# Identifying a crystal with a prescribed transverse speed of sound among crystals of three elements

Which of 13 crystals of three elements has a transverse speed of sound of 2.876 km/s, within a tolerance of 0.100 km/s? To answer this, the transverse speed of sound of individual candidates is calculated in turn with r2SCAN in the unnamed code. Earlier calculations provide the mean nearest-neighbour distance for every candidate. These values are collected below.

| candidate | structure | mean nearest-neighbour distance (Å) |
|---|---|---|
| Zr3Te2Se | Cmcm | 2.8289 |
| CsSnBr3 | cubic perovskite | 3.1540 |
| TiAl2Ag | P-6m2 | 2.7944 |
| PtRuW2 | Pmm2 | 2.7308 |
| Mg3HgO4 | P2/m | 2.1549 |
| Al2RhIr | P4/mmm | 2.5804 |
| Y4BiSb3 | Pm-3m | 3.1178 |
| Pb4Se3S | Pm-3m | 3.0669 |
| ScNbB4 | P6/mmm | 2.0172 |
| Al6AsN5 | P31m | 1.9372 |
| TiWC2 | Pmm2 | 2.1726 |
| TaW2C3 | P-6m2 | 2.2022 |
| Zr2BC | P-3m1 | 2.3933 |

Earlier results for crystals of three elements show that those with a larger mean nearest-neighbour distance mostly have a lower transverse speed of sound. This tendency guides the choice of candidates here.

As the first candidate, TiAl2Ag is calculated, yielding a transverse speed of sound of 3.533 km/s.

This value is too high, so a crystal with a larger mean nearest-neighbour distance is considered next: Y4BiSb3, whose mean nearest-neighbour distance is 3.1178 Å. It gives 2.489 km/s.

Linear estimation from the two latest results indicates a mean nearest-neighbour distance of about 2.9979 Å. Of those remaining, Pb4Se3S (3.0669 Å) is the nearest, and it gives 1.930 km/s.

The result for Pb4Se3S moved away from the target, contrary to the rule of thumb, which shows that the mean nearest-neighbour distance is not the only factor. Since the result falls short of the target, the next candidate is chosen with a smaller mean nearest-neighbour distance. This is Zr3Te2Se, with a mean nearest-neighbour distance of 2.8289 Å, and its calculation yields 2.853 km/s.

This crystal is therefore the one that was sought, and the search ends after four runs.